At which biaxial strain in the (110) plane does the volume per atom of Sr2VIrO6 (I4/m) reach 12.097 Å³, within 0.020 Å³? We answer this with r2SCAN calculations in VASP. Runs can be carried out only at 0, +1, +2 and +3 %, with no intermediate settings.

The first run, at 0 %, gives 11.811 Å³. The value obtained so far is too low. It is known that stretching a crystal usually gives it more volume, so the search moves to +1 % and obtains 11.946 Å³. The last two results, joined by a straight line, meet the target at roughly +2.1 %. At +2 %, the nearest setting, the calculation yields 12.097 Å³. The search is complete after three runs, since this value matches the target within the tolerance.